# Dependence of the in-plane stress of SnSiO4 (C2) on biaxial strain in the (100) plane

The aim is to find the biaxial strain in the (100) plane for which SnSiO4 (C2) has an in-plane stress of -1.30 GPa, to within 0.10 GPa. Calculations with SevenNet-l3i5, carried out in SevenNet, serve this purpose. Results can be obtained at -3, -1.5, +1.5 and +3 %, and at no other settings.

The search begins at +3 %, where the result is 1.50 GPa. The result so far is too high. The relation that more stretching needs more tensile stress determines the side on which the search continues, and the calculation at +1.5 % yields 0.72 GPa. Drawing a straight line through the two most recent runs gives an estimate of about -2.4 %. Of the available settings, -3 % lies nearest, and the run there gives -1.36 GPa. The result is therefore close enough to the target of -1.30 GPa, and the search ends after three runs.